Choice of pressure for a target mean nearest-neighbour distance of La2ScGaO6 (P4/mmm)

Runs with MACE-MPA-0 in MACE determine at which pressure the mean nearest-neighbour distance of La2ScGaO6 (P4/mmm) comes to 2.1273 Å, within 0.0030 Å. Results can be obtained for 0, 5, 10 and 20 GPa, but not for intermediate or other settings.

The first run, at 20 GPa, gives 2.0662 Å.

The value so far is too low. Since pressure usually brings the atoms closer together, the next setting is 10 GPa, which gives 2.0938 Å.

The last two runs, joined by a straight line, point to about -2.1 GPa. The nearest setting, 0 GPa, gives 2.1281 Å.

This is within tolerance of the target, 2.1273 Å, and the search ends after three runs.

The runs, listed in the order in which they were made:

| pressure (GPa) | mean nearest-neighbour distance (Å) |
|---|---|
| 20 | 2.0662 |
| 10 | 2.0938 |
| 0 | 2.1281 |